The energy above the bulk of 8 sheets that contain indium is calculated one by one with r2SCAN+rVV10 in the unnamed plane-wave code until one comes to 0.23 J/m² within 0.01 J/m².

The following values of mean nearest-neighbour distance come from earlier calculations on the candidates.

| candidate | form | mean nearest-neighbour distance (Å) |
|---|---|---|
| ScInTe3 | single layer | 2.805 |
| GaIn3Se3S | single layer | 2.521 |
| In2Se3 | single layer | 2.594 |
| GaInSe2 | 2 layers | 2.512 |
| InTe | single layer | 2.811 |
| ScNb2InSe4S4 | 2 layers | 2.498 |
| In6Se5S | 2 layers | 2.612 |
| In2SeS | single layer | 2.553 |

Earlier results for sheets that contain indium show that those with a larger mean nearest-neighbour distance mostly have a lower energy above the bulk. This trend guides the choice of candidates, and it applies only to sheets that contain indium.

Starting with GaIn3Se3S, the calculated energy above the bulk is 0.25 J/m². This is too high, so a crystal with a larger mean nearest-neighbour distance is next: In2SeS, with 2.553 Å. It gives 0.24 J/m². This crystal is the one that was looked for. No further candidates are checked.